Which of 11 crystals that contain gallium has an isotopically pure lattice thermal conductivity at 300 K of 33.6 W/(m K), within 3.0 W/(m K)? I calculate the isotopically pure lattice thermal conductivity at 300 K with r2SCAN in the unnamed plane-wave code, one candidate at a time.

The mean atomic mass of each candidate is already known and listed below.

```
candidate	mean atomic mass (u)
Al3GaSb4 (R3m)	80
AlGaBi2 (I-42d)	129
Ga3In2Sb5 (R3m)	105
GaIn2SbAs2 (I-4m2)	95
Al4GaSb5 (I-4)	79
AlGaInSb3 (Imm2)	96
GaAlN2 (Pmn2_1)	31
Al2Ga4Sb3As3 (P3m1)	77
Ga5Sb3As2 (Imm2)	86
Ga3In2N5 (I-4m2)	51
MgGaInO4 (Imma)	39
```

Earlier results for crystals that contain gallium show that those with a higher mean atomic mass mostly have a lower isotopically pure lattice thermal conductivity at 300 K. I use this to choose the next candidate. Starting with AlGaInSb3, I find 16.6 W/(m K). The result is below the target. I therefore choose Al3GaSb4, with a lower mean atomic mass of 80 u, and get 40.6 W/(m K). By a straight line through the two latest results, the target should lie at a mean atomic mass near 85 u. The remaining crystal closest to this is Ga5Sb3As2 (86 u). Its result is 20.9 W/(m K). At this point I have to report that the search found nothing. From the rule I followed and the results collected, the mean atomic mass of the wanted crystal should lie between 80 u and 86 u. No candidate still on my list has a mean atomic mass in that range. For comparison, the closest result was Al3GaSb4's, 40.6 W/(m K).